At which biaxial strain in the (0001) plane does the density of Na2TaNbO6 (R3) reach 5.009 g/cm³, within 0.010 g/cm³? Calculations with PBE in CP2K 2026.2 answer this question. Calculations can only be run at -2, -1, 0, +1 and +2 %.

The search begins at 0 %, which gives 5.157 g/cm³. Because stretching a crystal usually lowers its density, a value that is too high calls for a move toward +1 %. The run there gives 5.080 g/cm³. From a linear estimate through the last two runs, the target lies at about +1.9 %. The closest setting, +2 %, gives 5.006 g/cm³. The target of 5.009 g/cm³ is met within the tolerance, and no further runs are needed.